Choice of a crystal among crystals of space group Pa-3 by lattice parameter a

Among 12 crystals of space group Pa-3, which one reaches a lattice parameter a of 6.1761 Å within 0.0300 Å? PBEsol calculations in ABINIT test one candidate at a time.

The table lists the known mean atomic mass of every candidate.

```json
[
  {"candidate": "TiS2", "mean atomic mass (u)": 37.33},
  {"candidate": "RuSe2", "mean atomic mass (u)": 86.34},
  {"candidate": "MoSe2", "mean atomic mass (u)": 84.63},
  {"candidate": "RhTe2", "mean atomic mass (u)": 119.37},
  {"candidate": "OsSe2", "mean atomic mass (u)": 116.06},
  {"candidate": "PtSe2", "mean atomic mass (u)": 117.67},
  {"candidate": "PtS2", "mean atomic mass (u)": 86.40},
  {"candidate": "PtN2", "mean atomic mass (u)": 74.36},
  {"candidate": "IrS2", "mean atomic mass (u)": 85.45},
  {"candidate": "RhS2", "mean atomic mass (u)": 55.68},
  {"candidate": "RuTe2", "mean atomic mass (u)": 118.76},
  {"candidate": "PtAs2", "mean atomic mass (u)": 114.97}
]
```

The search is guided by a trend seen in earlier results for crystals of space group Pa-3: where the mean atomic mass is higher, the lattice parameter a is mostly larger as well. The calculation for PtS2 comes first and yields 5.8297 Å. Since the value lies below the target, PtAs2 is chosen next for its higher mean atomic mass of 114.97 u. It yields 5.9801 Å. The result is too low. A crystal with a higher mean atomic mass follows, RhTe2 at 119.37 u, and gives 6.4564 Å. To lower the result, a crystal with a lower mean atomic mass is taken: OsSe2 (116.06 u). Its result is 5.9425 Å. This is too low, so the next candidate has a higher mean atomic mass: RuTe2, at 118.76 u. It gives 6.4052 Å. This is too high, so the next candidate has a lower mean atomic mass: PtSe2, at 117.67 u. It gives 6.1485 Å. Its result meets the target of 6.1761 Å within the tolerance, and the search among the crystals ends.